We want the maximum zone-centre phonon frequency without LO shift of SnSeS (P6_3mc) to be 324.34 cm⁻¹, within 1.00 cm⁻¹, and vary the biaxial strain in the (0001) plane to get there. The calculations use r2SCAN+D3(BJ) in VASP. The calculations are limited to 0, +1, +2 and +3 %, and no other settings are possible.

We start at 0 % and obtain 331.06 cm⁻¹. Next run: +1 %, which gives 324.14 cm⁻¹. It was chosen because the first run used a setting at one end of the range and gave too high a value, so all remaining candidates lie on one side. This is within the tolerance, so the search stops here.